Which of 12 point defects in crystals that contain hafnium has a defect formation energy of 4.004 eV, within 0.600 eV? To answer this, PBE calculations in Quantum ESPRESSO were run for one candidate at a time.

Values of outward shift of the neighbours for all candidates were available from earlier calculations and are tabulated below.

| candidate | crystal structure | defect | mean outward shift of neighbours (Å) |
|---|---|---|---|
| Zr3HfO8 | P-4m2 | Hf-on-Zr antisite (site 1 of 2), cell of 48 atoms | 0.0 |
| ZrHfN2 | P-6m2 | Zr-on-Hf antisite, cell of 36 atoms | 0.0 |
| HfNiSi | I-4m2 | Si vacancy, −0.75% biaxial strain in the (001) plane, cell of 23 atoms | 0.1 |
| HfNbO4 | P-4m2 | Nb vacancy, cell of 23 atoms | 0.4 |
| Hf2InC | P6_3/mmc | C vacancy, cell of 31 atoms | 0.1 |
| Hf3CN2 | P-3m1 | C-on-N antisite, +0.8% biaxial strain in the (0001) plane, cell of 24 atoms | 0.0 |
| HfTi2MoC4 | P2/m | C vacancy (next to 1 Hf, 2 Mo and 3 Ti), cell of 31 atoms | 0.1 |
| Zr2HfSiO8 | Cmm2 | Zr vacancy (site 2 of 2), cell of 23 atoms | 0.1 |
| HfTiSi2O8 | I-4m2 | Si vacancy (site 1 of 2), cell of 35 atoms | 0.2 |
| HfTiN | Cmmm | N vacancy (next to 2 Hf and 4 Ti), cell of 23 atoms | 0.0 |
| HfTi2NbN4 | P3m1 | Hf-on-Ti antisite (site 2 of 2), cell of 32 atoms | 0.0 |
| HfTa3C4 | Pm-3m | Hf-on-Ta antisite, cell of 32 atoms | 0.0 |

Among point defects in crystals that contain hafnium, a larger outward shift of the neighbours had mostly gone with a higher defect formation energy in earlier results. The search used this as a guide, within point defects in crystals that contain hafnium only.

For the Zr-on-Hf antisite in ZrHfN2, the first candidate, the result was -0.025 eV. Since the value fell short of the target, the Si vacancy in HfNiSi was chosen for its larger outward shift of the neighbours of 0.1 Å. Its result was 4.189 eV. It matched 4.004 eV within the tolerance, which identified it as the crystal looked for. The search took two runs.